**A search among crystals that contain selenium for a given minimum direct gap: progress report**

This search covers 11 crystals that contain selenium. The aim is a minimum direct gap of 2.25 eV, with a tolerance of 0.06 eV, and the minimum direct gap is computed with HSE06@PBE in GPAW for one candidate at a time. The crystal structures were relaxed beforehand with PBE, a different method from the one used for these values. Below is the mean atomic mass of each candidate, which is available before any of the new calculations.

| candidate | structure | mean atomic mass (u) |
|---|---|---|
| MgPbSe2 | P3m1 | 97 |
| Bi2Sb2Te3Se3 | Cm | 128 |
| MgH2SeO5 | C2/c | 21 |
| GePSe3 | P2_1/c | 68 |
| ZnCdSe2 | Pmn2_1 | 84 |
| K2Hg3Ge2Se8 | C2 | 97 |
| CdSe | zinc blende | 96 |
| Mg3Zn3Se5S | Cm | 58 |
| CsSbSe2 | P2/c | 103 |
| AlAgSeS | Cc | 61 |
| Zn4Se3O | P-43m | 64 |

We let earlier results guide the search. For crystals that contain selenium, those with a higher mean atomic mass have mostly shown a smaller minimum direct gap. The first candidate is ZnCdSe2, and its minimum direct gap comes out as 1.54 eV. The target lies higher, so we went to a crystal with a lower mean atomic mass: GePSe3, at 68 u, which gives 2.25 eV. This crystal is the one we were looking for, so the search stops here.